### Progress on screening crystals of two elements by density

The aim here is to find, among 12 crystals of two elements, one with a density of 1.89 g/cm³ to within 0.30 g/cm³. Each candidate gets its own PBE calculation in VASP, one after the other. Each candidate's mean atomic mass is known in advance, and the list is below.

| candidate | structure | mean atomic mass (u) |
|---|---|---|
| InO2 | F-43m | 48.94 |
| PbS | CsCl type | 119.63 |
| TmO | CsCl type | 92.46 |
| HfC5 | R-3m | 39.76 |
| GaP | Pm-3n | 50.35 |
| Mg4S | P-43m | 25.86 |
| Li5Ta3 | Im-3m | 72.19 |
| RuS2 | P4/mmm | 55.06 |
| BeS | Cmme | 20.54 |
| GaAs2 | I4_122 | 73.19 |
| MgS | wurtzite | 28.18 |
| TiAl5 | I4/mmm | 30.46 |

In earlier results for crystals of two elements, those with a higher mean atomic mass have tended to show a higher density, and we use that to choose the next candidate.

The search opens with BeS. Its density is 1.25 g/cm³. Too low. Going to a higher mean atomic mass, we tried Mg4S (25.86 u) and got 1.73 g/cm³. That matches the target of 1.89 g/cm³, so this crystal is our answer and the search is done.